# Worked example: which of the crystals of space group P4/mmm that contain oxygen has the wanted effective electron mass

The task is to find, among 10 crystals of space group P4/mmm that contain oxygen, a crystal with an effective electron mass of 1.118 mₑ, within 0.020 mₑ. The effective electron mass is computed for one candidate after another, using PBE in VASP. Before starting, we collect the band gap of each candidate. These results come from earlier calculations and appear in the table below.

| candidate | band gap (eV) |
|---|---|
| BaCaMg2O4 | 0.40 |
| HfAl2SnO6 | 1.67 |
| HfTi2Pb3O9 | 1.65 |
| CaGeSn2O6 | 1.55 |
| Sc2HfPbO6 | 0.81 |
| YScAl2O6 | 1.80 |
| CaZrSO2 | 1.94 |
| La2ScInO6 | 2.51 |
| CaTiSO2 | 0.85 |
| HfTi2Ge3O9 | 1.04 |

For crystals of space group P4/mmm that contain oxygen, earlier results link the band gap to the effective electron mass. A larger band gap mostly comes with a larger effective electron mass. The search follows this trend. The search begins with Sc2HfPbO6, which gives 0.403 mₑ. We are below the target. We therefore move to a larger band gap. The candidate La2ScInO6 has 2.51 eV and gives 1.126 mₑ. The value matches the target within the tolerance. This crystal is the one sought, found after two runs.